Looking through crystals of space group R-3m that contain oxygen for a crystal of the right transverse speed of sound

Here the search is over 13 crystals of space group R-3m that contain oxygen for a transverse speed of sound of 4.07 km/s, allowing 0.10 km/s. The calculations are done one at a time with SevenNet-l3i5 in SevenNet.

Here is the mean atomic mass of every candidate, which is already available.

```
candidate       mean atomic mass (u)
In2CO                             64
Mg2Al3GaO8                        23
ZnCd4O5                           60
MgZnO2                            30
LiAlO2                            16
Mg4Zn3O7                          29
Zr4SiO10                          37
ZrNbO4                            41
Mg2Pt3O8                          59
Ba2SrZr2Nb2O12                    49
Mg2Sc3AlO8                        24
Hf2CO                             96
Mg4ZnO5                           24
```

In crystals of space group R-3m that contain oxygen, the mean atomic mass and transverse speed of sound have tended to move in opposite directions in earlier results: a higher mean atomic mass mostly means a lower transverse speed of sound. That guides the search. Starting with Zr4SiO10, the calculated transverse speed of sound is 3.06 km/s. This is too low. Going to a lower mean atomic mass leads to LiAlO2, at 16 u, which gives 5.25 km/s. Drawing a straight line through the last two points, the target corresponds to a mean atomic mass near 27 u. The nearest remaining crystal is Mg4Zn3O7 (29 u), which gives 4.01 km/s. This crystal matches the target within tolerance, which ends the search.